### Tuning the mean nearest-neighbour distance of HfPt3Se5S3 (single layer) by share of Se replaced by Te

Task: find the share of Se replaced by Te at which HfPt3Se5S3 (single layer) has a mean nearest-neighbour distance of 2.536 Å (tolerance 0.004 Å). Calculations are run with CHGNet 0.3.0 in the chgnet package. No settings other than 0, 40, 60, 80 and 100 % can be run.

The search begins at 40 %, which gives 2.504 Å. Too low, but one run does not show which way to go. At 0 %, 2.476 Å is obtained. The linear estimate is about 86 %. Nearest setting: 80 %. Result: 2.535 Å. This is within the tolerance, and the search ends.